This brief looks for the pressure at which NaLaZr2O6 (P4/mmm) has a change in volume per atom of −2.1 %, to within 0.3 %. The calculations use r2SCAN and are run with the unnamed plane-wave code. For reference, the available settings are 4, 8, 12 and 16 GPa, and no others.

A first run is made at 12 GPa. The result is −6.0 %. Since the result is too low and the direction is not yet known, the next run is at 8 GPa. It yields −4.2 %. From the last two runs, a linear estimate gives roughly 3.3 GPa. The next run is at 4 GPa, the nearest available setting, with a result of −2.2 %. The result meets the target within the tolerance, which ends the search after three runs.